**Search among crystals that contain strontium for a specified formation energy**

The aim was to find which of 11 crystals that contain strontium has a formation energy of -3.06 eV/atom to within 0.10 eV/atom. Candidates were calculated one after another with SevenNet 0.13.0 at the SevenNet-l3i5 level. Below, the mean nearest-neighbour distance known from earlier calculations is tabulated for each of the candidates.

| candidate | structure | mean nearest-neighbour distance (Å) |
|---|---|---|
| Sr2NbSbO6 | P4/mmm | 2.2277 |
| BaSrTiSnO6 | P4/mmm | 2.1699 |
| Sr2ZrHfO6 | P4/mmm | 2.2478 |
| Sr2HfNbO6 | P4/mmm | 2.2233 |
| SrZrO3 | Pnma | 2.2079 |
| Sr3ZrSn2O9 | P-3m1 | 2.2265 |
| Sr6GaBiO2 | P4/mmm | 2.7995 |
| Sr5AlHg4 | P4/mmm | 3.4663 |
| BaSrTi2O6 | P4mm | 2.0836 |
| SrCaCu2Se4 | P4/mmm | 2.6331 |
| SrCu2Ge2 | I4/mmm | 2.6488 |

Among crystals that contain strontium, a larger mean nearest-neighbour distance has been found in earlier results to go mostly with a higher formation energy, and the selection was guided accordingly.

1. Initially, Sr5AlHg4 was calculated, and its formation energy was found to be -0.45 eV/atom.
2. The value being above the target, the next candidate was SrCaCu2Se4, which has a smaller mean nearest-neighbour distance (2.6331 Å). It gave -0.94 eV/atom.
3. A crystal with a smaller mean nearest-neighbour distance was required, since the result was too high. For BaSrTi2O6, with 2.0836 Å, the calculation yielded -3.12 eV/atom.

Agreement within the tolerance was thereby obtained, and the search among the crystals was ended after three runs.